Using VASP with r2SCAN, we search for the biaxial strain in the (110) plane that brings the volume per atom of ZrSiS (P4/nmm) to 16.651 Å³ within 0.050 Å³. Calculations are available only at -3, -2, -1 and 0 %.

A first calculation at 0 % yields 17.084 Å³. The result so far is too high. Given that stretching a crystal usually gives it more volume, -2 % is run next and yields 16.554 Å³.

Between -2 % and 0 % lies the target, and at -1 %, between them, the value is 16.817 Å³. Settings -2 % and -1 % are neighbours whose results enclose the target of 16.651 Å³. Neither is within tolerance, so no setting qualifies. The closest result, 16.554 Å³, comes from -2 %. A linear estimate places the target at about -1.6 %.

The table below lists every run in chronological order.

| strain (%) | volume per atom (Å³) |
|---|---|
| 0 | 17.084 |
| -2 | 16.554 |
| -1 | 16.817 |